**Screening crystals of two elements by Debye temperature**

The aim is to find, among 13 crystals of two elements, a crystal whose Debye temperature comes to 315 K within 8 K. The Debye temperature of one candidate at a time is calculated with EAM in LAMMPS. Each candidate's mean atomic mass was already known, and these values are collected below.

```
candidate   structure  mean atomic mass (u)
CoPt             R-3m                127.01
Ni3Pd            Imm2                 70.62
Pd3Pt      Cu3Au type                128.59
Ag3Pt        P6_3/mmc                129.67
Co7Cu            Cmm2                 59.51
Ag3Au          P4/mmm                130.15
CoAg             P2/m                 83.40
Ti2Mo5           C2/m                 82.21
AgPt           P4/mmm                151.48
Co5Cu3           R-3m                 60.66
MgAl7           P-6m2                 26.65
FeCu             R-3m                 59.70
Al3Ni      Cu3Au type                 34.91
```

The choice of candidates followed a trend seen in earlier results for crystals of two elements, where a higher mean atomic mass mostly comes with a lower Debye temperature. The first candidate is Pd3Pt, which gives 279 K. That result is too low, so the next candidate is a crystal with a lower mean atomic mass: CoPt, whose mean atomic mass is 127.01 u. It gives 290 K. To bring the value up, the search turns to CoAg, which has a lower mean atomic mass of 83.40 u. Its result is 312 K. This crystal is the one that was looked for, and the search stopped here.